Matching a required energy above the bulk within a set of sheets that contain zirconium

Which of 13 sheets that contain zirconium has an energy above the bulk of 0.46 J/m², within 0.01 J/m²? Candidates were calculated one at a time using SevenNet-l3i5+D3(BJ) in SevenNet 0.13.0. Previously calculated mean nearest-neighbour distances of the candidates are listed below.

```
candidate           form  mean nearest-neighbour distance (Å)
ZrS2            3 layers                               2.5665
ZrHfN2Cl2   single layer                               2.3319
ZrSn3S8         2 layers                               2.5748
ZrHf2Se6    single layer                               2.6783
ZrHf3S8     single layer                               2.5427
ZrSe2           4 layers                               2.6943
ZrHfSeS5        2 layers                               2.3780
ZrNCl           2 layers                               2.3466
ZrHf3N4Cl4  single layer                               2.3188
CeZrS2O2    single layer                               2.3581
Zr2Hf3S10   single layer                               2.5466
Zr2BrN2Cl   single layer                               2.3751
ZrHf2S6         2 layers                               2.5418
```

Among sheets that contain zirconium, earlier data showed mean nearest-neighbour distance and energy above the bulk mostly rising together: a larger mean nearest-neighbour distance usually meant a higher energy above the bulk. Candidates were picked accordingly.

A first calculation for ZrNCl returned 0.31 J/m². The value was below the target. ZrSe2 followed, with a larger mean nearest-neighbour distance of 2.6943 Å, and yielded 0.46 J/m². This crystal satisfied the criterion, and the search was closed.